We searched for the biaxial strain in the (0001) plane at which ZrHfMoN3 (P3m1) had a strain normal to the plane of 1.086 %, allowing a deviation of 0.200 %. All runs used MACE-MPA-0 in MACE. We restricted ourselves to -2.4, -1.2, +1.2 and +2.4 %, because no calculations could be carried out at any other setting.

The first run, at −2.4 %, gave 2.060 %.

We were too high at this stage. Since a crystal that is stretched in a plane usually gets thinner across it, we moved to +1.2 %, on the side that should correct this. That run gave −0.945 %.

We drew a straight line through the last two results. It crossed the target at about −1.2 %, so we ran the nearest available setting, −1.2 %, and got 1.004 %.

That result fell within the tolerance of the target, and we ended the search after three runs.